The mean nearest-neighbour distance of SiGe3Sn6 (R3m) depends on the biaxial strain in the (0001) plane, and the task is to find the setting at which it equals 2.6265 Å within 0.0007 Å. All calculations use GFN1-xTB in tblite 0.8.0. Only the settings -0.8, 0, +0.8 and +1.6 % are available for the runs.

The search begins at 0 %, where the result is 2.6326 Å. Stretching a crystal usually moves its atoms apart, as is known from physics. With the current value too high, this fixes the side on which the next setting lies, and -0.8 % was therefore run. Its result was 2.6266 Å. This is within the tolerance, and the search ends here after two runs.